For YAlNi4 (P-6m2) I looked for the biaxial strain in the (10-10) plane that gives a density of 6.68 g/cm³, accepting a deviation of up to 0.02 g/cm³. The calculations were done with PBE in VASP. I can run the calculation at -1, 0, +1 and +2 % and at no other setting.

A first calculation at +2 % yields 6.63 g/cm³. The value so far is too low. Since stretching a crystal usually lowers its density, I moved to +1 %, which gave 6.71 g/cm³. I found no setting that works. +1 % and +2 % are adjacent settings whose results bracket 6.68 g/cm³, yet both miss it by more than the tolerance. The nearer one is +1 %, at 6.71 g/cm³. Linear interpolation puts the target at roughly +1.4 %.